We want to find the biaxial strain in the (100) plane at which Pb3TeSe2 (C2/c) has a mean nearest-neighbour distance of 3.1058 Å, allowing 0.0010 Å either way. Each run is a calculation with MACE-MPA-0 in MACE. Runs are available at -2.4, -1.6, -0.8 and 0 % and at no other settings.

Starting at 0 %, the calculation returns 3.1237 Å.

The value so far is too high. We know that stretching a crystal usually moves its atoms apart, so the next setting to try is -0.8 %. It gives 3.1170 Å.

A linear estimate from the last two runs points to about -2.14 %. The nearest setting available is -2.4 %, and there the result is 3.1033 Å.

The runs at -2.4 % and -0.8 % fall on either side of the target. We therefore try -1.6 %, which lies between them, and get 3.1102 Å.

The search ends without a match. The settings -2.4 % and -1.6 % sit next to each other, and the target of 3.1058 Å falls between their results, yet both miss the tolerance. Of the two, -2.4 % comes closest with 3.1033 Å. If we draw a straight line between the two results, it meets the target at roughly -2.11 %.